## A search for a wanted maximum zone-centre phonon frequency without LO shift among crystals of four elements

We search 11 crystals of four elements for one with a maximum zone-centre phonon frequency without LO shift of 341.7 cm⁻¹. A deviation of up to 20.0 cm⁻¹ is accepted. Each candidate is calculated in turn with BEEF-vdW in VASP. The following table lists the bulk modulus of the candidates. Each value is taken from earlier calculations.

<table>
<tr><th>candidate</th><th>bulk modulus (GPa)</th></tr>
<tr><td>AlGaIn2Sb4 (P-4m2)</td><td>38.9</td></tr>
<tr><td>Mg2Al2Te2S3 (P-3m1)</td><td>22.9</td></tr>
<tr><td>NbAlPb2O6 (Fm-3m)</td><td>166.7</td></tr>
<tr><td>MgSnPbTe3 (P3m1)</td><td>38.6</td></tr>
<tr><td>MgSn3C4N8 (R-3m)</td><td>62.8</td></tr>
<tr><td>MgSnPbS3 (P3m1)</td><td>56.8</td></tr>
<tr><td>Al4Co2AgRu (I4/mmm)</td><td>158.7</td></tr>
<tr><td>BaBiAsO6 (P312)</td><td>80.2</td></tr>
<tr><td>Mg2AlAgSe4 (I-42m)</td><td>46.3</td></tr>
<tr><td>Sr2Sb2S3O2 (C2/m)</td><td>43.0</td></tr>
<tr><td>GaBAsP (R3m)</td><td>91.3</td></tr>
</table>

For crystals of four elements, earlier results link bulk modulus and maximum zone-centre phonon frequency without LO shift. When the bulk modulus is higher, the maximum zone-centre phonon frequency without LO shift is mostly higher as well. This guides the search.

The first crystal tried is BaBiAsO6. The result is 608.0 cm⁻¹.

The value is too high. We therefore choose a crystal with a lower bulk modulus. That crystal is Mg2AlAgSe4, with 46.3 GPa. It gives 341.4 cm⁻¹.

The value meets the target of 341.7 cm⁻¹. The search ends with this crystal.